**Hunting for a particular maximum atomic spin moment among crystals that contain manganese**

We look for a crystal with a maximum atomic spin moment of 1.84 μB, within 0.08 μB, among 10 crystals that contain manganese, calculating one candidate after another with PBE in VASP. Earlier calculations already give the density of states near the Fermi level of each candidate, as the table below shows.

```
candidate	DOS within 0.2 eV of the Fermi level (states/eV per atom)
MnNi2Sn (Heusler)	0.645
Y2MnAlO6 (R-3)	0.394
Mn3Ni3AsP2 (P-6)	0.680
MnCrBi2 (P-3m1)	0.506
MnAlPt2 (Heusler)	0.498
MnFe3 (Cmmm)	1.031
MnCr4FeB4 (P4/m)	0.785
Mn4AlGaB4 (C2/m)	0.541
Sc3MnBC3 (Cm)	0.507
Mn6SnBi (P-6m2)	0.846
```

The choice is guided by what earlier results show for crystals that contain manganese: those with a higher density of states near the Fermi level mostly have a smaller maximum atomic spin moment.

1. For Y2MnAlO6, the first crystal calculated, the maximum atomic spin moment is 3.58 μB.
2. Since the value is above the target, a crystal with a higher density of states near the Fermi level comes next. Mn3Ni3AsP2, whose density of states near the Fermi level is 0.680 states/eV per atom, yields 2.52 μB.
3. A linear estimate from the two latest results places the target at about 0.863 states/eV per atom in density of states near the Fermi level. Mn6SnBi, at 0.846 states/eV per atom, is the closest remaining candidate, giving 1.80 μB.

This is the crystal being sought, so the search ends here.